The question addressed was which of 8 crystals that contain manganese attains a formation energy of -1.90 eV/atom, within 0.08 eV/atom. The formation energy was calculated successively for single candidates, using PBE with Quantum ESPRESSO.

Values of mean nearest-neighbour distance from earlier calculations are collected below for all candidates.

| candidate | mean nearest-neighbour distance (Å) |
|---|---|
| KMnI3 (P6_3/mmc) | 3.129 |
| MnO2 (Fd-3m) | 1.921 |
| Mn3CrGe4 (R3) | 2.423 |
| RbMnF3 (cubic perovskite) | 2.328 |
| Mn2Au (I4/mmm) | 2.714 |
| VMn3O8 (Pmmm) | 1.897 |
| Mn6NiIrN2 (Fm-3m) | 2.091 |
| MnCo4Ni3 (P-4m2) | 2.478 |

For crystals that contain manganese, it was found earlier that the formation energy is mostly higher where the mean nearest-neighbour distance is larger. This trend is used in selecting candidates.

Mn2Au was calculated first, yielding a formation energy of 0.16 eV/atom. Since the last result was too high, a candidate with a smaller mean nearest-neighbour distance was taken. For VMn3O8 (1.897 Å), -1.87 eV/atom was obtained. This crystal meets the tolerance and is recorded as the result of the search, which required two runs.